### TiO2 (anatase): determination of the pressure that yields a target band gap

It is to be determined at which pressure the band gap of TiO2 (anatase) reaches 1.74 eV, within 0.02 eV. This is answered by calculations with PBEsol in the unnamed code. No setting other than 0, 1.8, 4.2, 9, 18 and 30 GPa can be used in a run.

The first run is made at 0 GPa and gives 2.11 eV.
Because the first run was placed at the end of the available range and its value was too high, the search is restricted to the settings on one side. The next run uses 9 GPa, and 2.02 eV is obtained.
From a linear estimate based on the last two results, the target is expected near 37.0 GPa. The closest setting that can be used is 30 GPa, where 1.73 eV is obtained.
With this result inside the tolerance, the search is complete after three runs.